Among 12 crystals that contain oxygen, we look for one with a band gap of 1.7 eV within 0.2 eV, calculating the band gap with LDA in the unnamed code for one candidate at a time. The mean atomic mass of each candidate is already known and appears in the following table.

\begin{tabular}{lr}
\hline
candidate & mean atomic mass (u) \\
\hline
BiVO4 (I4\_1/a) & 53.99 \\
CaTiO3 (Pnma) & 27.19 \\
SbO2 (C2/c) & 51.25 \\
SiO2 (Im-3m) & 20.03 \\
CaTiO3 (I4/mcm) & 27.19 \\
AlPO4 (I-4) & 20.33 \\
SrMoO4 (I4\_1/a) & 41.26 \\
IrO2 (rutile) & 74.74 \\
Sr2IrO4 (I4\_1/acd) & 61.64 \\
Al2O3 (Cmc2\_1) & 20.39 \\
Ta2O5 (C2/m) & 63.13 \\
CaFeSi2O6 (C2/c) & 24.81 \\
\hline
\end{tabular}

Earlier results for crystals that contain oxygen show that those with a higher mean atomic mass mostly have a smaller band gap. This guides the choice of candidates.

Our first calculation, for CaFeSi2O6, gives a band gap of 0.1 eV. This is too low, so we turn to a crystal with a lower mean atomic mass: SiO2, with 20.03 u, which gives 5.5 eV. A straight line through the last two results puts the target at a mean atomic mass of about 23.39 u. Of the remaining candidates, Al2O3 comes closest, with 20.39 u, and gives 4.3 eV. After three runs, the search ends without a match. The results so far and the rule that guides the search place the wanted crystal at a mean atomic mass between 20.39 u and 24.81 u, yet none of the untried candidates falls in this range. The closest result is that of CaFeSi2O6, at 0.1 eV.